This search covers 11 films that contain indium. The target surface energy is 0.41 J/m², with a tolerance of 0.05 J/m². One candidate at a time is calculated with r2SCAN, using VASP. The table below gives the mean nearest-neighbour distance for each candidate. These values come from earlier calculations.

```
candidate	crystal structure	film	mean nearest-neighbour distance (Å)
Al2In(11-20)	CdI2 type	6.0 Å	2.83
InBiTe2(11-20)	R-3m	9.0 Å	3.01
AlInAs2(11-20)	R3m	8.4 Å	2.48
AlIn2Sb3(100)	I-4m2	4.5 Å	2.72
AlIn2SbP2(010)	Imm2	6.4 Å	2.53
TaInO4(001)	P2/c	10.3 Å	1.94
Cr2In(110)	I4/mmm	6.4 Å	2.41
LiInO2(110)	I4_1/amd	7.7 Å	2.04
InAlSb2(11-20)	R3m	9.0 Å	2.71
InNi(110)	CsCl type	8.8 Å	2.64
ScIn2N3(100)	Cmc2_1	5.3 Å	2.08
```

We use a rule from earlier results for films that contain indium. In these crystals, the surface energy mostly falls as the mean nearest-neighbour distance rises. So a larger mean nearest-neighbour distance points to a lower surface energy.

The first crystal tried is InAlSb2(11-20). The result is 0.51 J/m². The value lies above the target. So the next candidate should have a larger mean nearest-neighbour distance. We take AlIn2Sb3(100), whose mean nearest-neighbour distance is 2.72 Å. The result is 0.43 J/m². This value is close enough to 0.41 J/m². The search is complete after two runs.